Crystals of space group Pm screened for minimum direct gap

We look for a minimum direct gap of 2.011 eV, within 0.070 eV, among 11 crystals of space group Pm. Each candidate gets its own r2SCAN calculation in VASP 6.6.1.

Earlier calculations give the mean nearest-neighbour distance for each candidate. The values are listed below.

| candidate | mean nearest-neighbour distance (Å) |
|---|---|
| Al3InAs4 | 2.47 |
| Ga3In2Sb3N8 | 2.01 |
| La2Lu2N3F3 | 2.30 |
| ZrSi7C8 | 1.90 |
| ScGe4Bi3Te10 | 2.84 |
| AlIn7AsP7 | 2.51 |
| Hg2Pb6Se5S3 | 2.74 |
| In2AsP | 2.58 |
| Al3InN4 | 1.91 |
| Sn4Te2SeS | 2.77 |
| Ge3Sn3N8 | 1.91 |

Among crystals of space group Pm, those with a larger mean nearest-neighbour distance mostly have a smaller minimum direct gap. We use this trend to choose the next candidate.

1. For the first candidate, Ge3Sn3N8, the minimum direct gap is 1.135 eV.
2. Since the result is too low, the next choice is ZrSi7C8, with a smaller mean nearest-neighbour distance of 1.90 Å. The calculation gives 1.994 eV.

Its result lies within the tolerance of the target value, 2.011 eV. This crystal is the one sought.